The question here is at which biaxial strain in the (100) plane the volume per atom of Ni3IrSi4 (Pm) reaches 12.915 Å³, within 0.030 Å³. I answered it with MACE-MPA-0 calculations in MACE. We were limited to runs at -2, -1, 0, +1 and +2 %.

A first run is made at 0 %. It gives 12.768 Å³.

So far the result is too low. Since stretching a crystal usually gives it more volume, the next setting should be +2 %. The run with +2 % gives 13.073 Å³.

A straight line through the last two runs reaches the target at about +1.0 %. The nearest available setting is +1 %. It gives 12.917 Å³.

The result matches 12.915 Å³ within the tolerance. So the search stops after three runs.